### Search among crystals that contain nitrogen for a target elastic constant C11

We search 10 crystals that contain nitrogen for an elastic constant C11 of 93 GPa, within 10 GPa. Each candidate is calculated in turn with PET-MAD-S 1.6 in UPET. Earlier calculations provide the formation energy for all candidates. They are listed here.

```
candidate,structure,formation energy (eV/atom)
GaAlN2,P-4m2,-1.157
Ti2VCN2,P3m1,-1.495
LiCSN,P6_3mc,-0.473
ScTiCN,R3m,-1.502
ScAl2B3N6,P31m,-1.016
AlN,wurtzite,-1.649
RbYCdN2,P-4m2,-0.481
TaNb2VN4,P3m1,-1.337
Sc2InN3,P-3m1,-1.458
NbWCN,P4/mmm,-0.288
```

For crystals that contain nitrogen, a higher formation energy mostly goes with a lower elastic constant C11. The choice of candidate follows this.

1. The first candidate is Sc2InN3. Its elastic constant C11 comes out at 395 GPa.
2. The result exceeds the target. We move to RbYCdN2, with a higher formation energy of −0.481 eV/atom, and get 99 GPa.

That is within the tolerance, so this crystal is the one sought. The search took two runs.